### Search among crystals of space group C2/m by shear modulus

Calculations with MACE-MPA-0 in MACE 0.3.16 are made, candidate by candidate, to find which of 12 crystals of space group C2/m reaches a shear modulus of 19 GPa within 3 GPa. Earlier calculations give the volume per atom of every candidate, as listed in the following table.

<table>
<tr><th>candidate</th><th>volume per atom (Å³)</th></tr>
<tr><td>Ba2ZrRuO6</td><td>14.67</td></tr>
<tr><td>TiTa2Nb2N5</td><td>10.69</td></tr>
<tr><td>SnPb3Te2Se2</td><td>32.16</td></tr>
<tr><td>Mg3ZnCd2O6</td><td>11.09</td></tr>
<tr><td>Ti4CrMoN6</td><td>9.40</td></tr>
<tr><td>CoNiRu</td><td>12.05</td></tr>
<tr><td>CaHfRu4Ge4</td><td>17.65</td></tr>
<tr><td>SiGeSn2</td><td>27.75</td></tr>
<tr><td>VCrPt4</td><td>14.72</td></tr>
<tr><td>MgTa2O6</td><td>12.78</td></tr>
<tr><td>Al7Ni</td><td>15.30</td></tr>
<tr><td>Ti2W3</td><td>16.05</td></tr>
</table>

Earlier results for crystals of space group C2/m show that those with a larger volume per atom mostly have a lower shear modulus. For crystals of space group C2/m, this is used to guide the choice.

The search starts with MgTa2O6, which gives 50 GPa. With the result too high, CaHfRu4Ge4 is calculated next, as its volume per atom of 17.65 Å³ is larger. The value obtained is 39 GPa. A straight-line estimate through the last two results gives a volume per atom of about 26.50 Å³. The nearest remaining candidate, SiGeSn2 at 27.75 Å³, yields 21 GPa. The crystal sought is thereby found, and no further candidates are examined.